Among 9 crystals that contain indium, one with a density of states near the Fermi level of 0.33 states/eV per atom within 0.01 states/eV per atom is sought. LDA calculations in CP2K, one candidate at a time. Structures were relaxed beforehand with rev-vdW-DF2. Mean atomic mass, already known, for each candidate:

```
candidate          mean atomic mass (u)
Al2InBN4 (P3m1)                   29.45
InB3P2N2 (P3m1)                   29.65
MnInPCl (R3m)                     59.05
GaInSbN (R3m)                     80.08
AlInB2N4 (P3m1)                   27.43
InAgB2C2 (P-3m1)                  44.72
InB3N4 (P-6m2)                    25.41
GaInGe2Te5 (P3m1)                107.53
VInGeC (R3m)                      62.60
```

Among crystals that contain indium, those with a higher mean atomic mass have mostly had a higher density of states near the Fermi level in earlier results, which guides the search.

The first candidate, InAgB2C2, gives 0.18 states/eV per atom. Since the result falls short, the next pick has a higher mean atomic mass: VInGeC at 62.60 u, yielding 0.33 states/eV per atom. Close enough to 0.33 states/eV per atom, so this is the crystal sought.